# Locating a wanted density of states near the Fermi level among crystals with the Heusler structure

This section seeks, among 12 crystals with the Heusler structure, a crystal whose density of states near the Fermi level equals 0.458 states/eV per atom to within 0.020 states/eV per atom, with each candidate calculated in turn using PBEsol as implemented in GPAW.

As a starting point, the table below collects the mean nearest-neighbour distance of each candidate, as obtained in earlier calculations.

```
candidate  mean nearest-neighbour distance (Å)
CaCdPd2                                  2.877
Ni2HgGe                                  2.617
Li2CdSn                                  2.866
AlCu2Au                                  2.609
Ni2AgSn                                  2.635
InCo2Ge                                  2.586
ZnPd2Bi                                  2.815
CdNi2Ru                                  2.580
ZrRu2Sn                                  2.769
ZrAlCu2                                  2.675
MnNi2Si                                  2.438
Li2CdGe                                  2.753
```

Earlier results for crystals with the Heusler structure show that those with a larger mean nearest-neighbour distance mostly have a lower density of states near the Fermi level, and this trend guides the choice of candidates.

Starting with CdNi2Ru, the calculation gives a density of states near the Fermi level of 1.382 states/eV per atom.

Since this is too high, a crystal with a larger mean nearest-neighbour distance is taken next: CaCdPd2, with a mean nearest-neighbour distance of 2.877 Å, which gives 0.446 states/eV per atom.

CaCdPd2 meets the target with 0.446 states/eV per atom, and the search ends after two runs.